From a pool of 10 crystals of three elements, one candidate at a time is calculated with PBE+rVV10L in VASP 6.6.1, with the goal of finding a minimum direct gap of 2.40 eV to within 0.10 eV. The formation energy of each candidate, known from earlier calculations, is listed below.

\begin{tabular}{lrr}
\hline
candidate & structure & formation energy (eV/atom) \\
\hline
Ge2N2O & Cmc2\_1 & -0.5955 \\
Al3InN4 & Pm-3m & -0.6836 \\
Ga3InTe4 & P3m1 & -0.2982 \\
PbTiO3 & cubic perovskite & -2.3966 \\
LiNbO3 & R-3c & -2.5141 \\
MoTeSe & P-3m1 & -0.4441 \\
Si3GeO8 & C2/m & -2.4554 \\
WTeSe & P-3m1 & -0.2724 \\
Hf3GeO8 & C2/m & -3.0887 \\
ZrHfO4 & P-4m2 & -3.5519 \\
\hline
\end{tabular}

Earlier results for crystals of three elements indicate that those with a higher formation energy mostly have a smaller minimum direct gap, and this trend guides the choice of candidates. Ga3InTe4 is calculated first and gives 0.27 eV. With the value too low, a lower formation energy is sought, and LiNbO3 (-2.5141 eV/atom) is selected. It returns 2.38 eV. As this matches the target within the tolerance, the crystal sought has been found and the search terminates.